Calculations with PBEsol in VASP were used to find the strain along [110] under uniaxial stress at which Hf2TiC2N (I4mm) attains a volume per atom of 11.140 Å³, within 0.020 Å³. The settings available for the runs are limited to -4.5, -3, -1.5 and 0 %.

The first run, at 0 %, gave 11.254 Å³.

Because stretching a crystal usually gives it more volume, a value that is too high indicates on which side the next setting should lie. Accordingly, −3 % was tried, with a result of 11.032 Å³.

A linear estimate from the last two runs places the target near −1.5 %. The run was made at −1.5 %, the closest setting available, and gave 11.142 Å³.

This lies within the tolerance, and the search was ended after three runs.